This section looks for a formation energy of -0.95 eV/atom, to within 0.10 eV/atom, among 12 crystals that contain aluminium. The formation energy of each candidate is computed separately with r2SCAN in VASP 6.6.1. The following table gives each candidate with its volume per atom, taken from earlier calculations.

| candidate | structure | volume per atom (Å³) |
|---|---|---|
| ZrAlMoN3 | I4mm | 10.26 |
| YAl4N5 | I4/m | 9.74 |
| AlGaTe3 | C2/m | 29.14 |
| KHf2AlO6 | P4/mmm | 13.07 |
| Al2Cd | I4/mmm | 18.20 |
| Al3Cu | P4/mmm | 14.55 |
| AlGa3SbAs3 | R3m | 24.29 |
| Ti2Al3PtRu4 | R3m | 13.87 |
| TiNbAl12W2 | Pmmm | 15.18 |
| Al2Ga2InP5 | Cm | 21.33 |
| La2LuAlO6 | P-6m2 | 14.89 |
| Al5Ga2In3As10 | Pm | 24.39 |

Among crystals that contain aluminium, a larger volume per atom has mostly gone with a higher formation energy in earlier results, and the search uses this as a guide. The search begins with Al2Ga2InP5. Its formation energy is -0.57 eV/atom. The value is too high, so we turn to TiNbAl12W2, whose volume per atom is smaller at 15.18 Å³. Its result is -0.33 eV/atom. Against the rule of thumb, the value for TiNbAl12W2 departs from the target. The volume per atom is therefore only a partial guide, and the search continues. Being above the target, this calls for a smaller volume per atom. KHf2AlO6, at 13.07 Å³, gives -2.71 eV/atom. From a straight line through the two latest results, the target corresponds to a volume per atom of roughly 14.63 Å³. Among the remaining crystals, Al3Cu (14.55 Å³) is closest. Its result is -0.10 eV/atom. A straight line through the last two results puts the target at a volume per atom of about 14.07 Å³. Of the remaining candidates, Ti2Al3PtRu4 comes nearest (13.87 Å³) and gives -0.96 eV/atom. This result lies within the tolerance, so this crystal is the one looked for.